This page tracks a search for the strain along [010] under uniaxial stress that brings the mean nearest-neighbour distance of Al4GaInP6 (C222) to 2.3808 Å within 0.0004 Å, with each run done in VASP at the PBEsol level. Only the settings -1.5, -0.75, 0, +0.75 and +1.5 % are available for runs, so the search is limited to these.

Starting from 0 %, the result is 2.3784 Å. Our current value is too low. Physics points the way here: stretching a crystal usually moves its atoms apart. Following that, we moved to +0.75 % and obtained 2.3806 Å. With that, the result sits within the tolerance of the target, and the search closes after two runs.